The search concerns Al2O3 (R-3c): which biaxial strain in the (0001) plane gives a band gap of 8.41 eV, within 0.03 eV? It is carried out with HSE06@PBE in GPAW 26.7.0. Structures were relaxed beforehand with PBEsol, not with the method used here. Runs are restricted to the settings -3, -2, -1 and 0 %.

At 0 %, the first result is 7.98 eV. The result from the first run, made at one end of the settings, is too low. The search is thus confined to one side, and -1 % follows. The value obtained is 8.22 eV. The last two runs, joined by a straight line, point to about -1.8 %. At -2 %, the nearest available, 8.40 eV is obtained. The target is reached within the tolerance, and the search is stopped.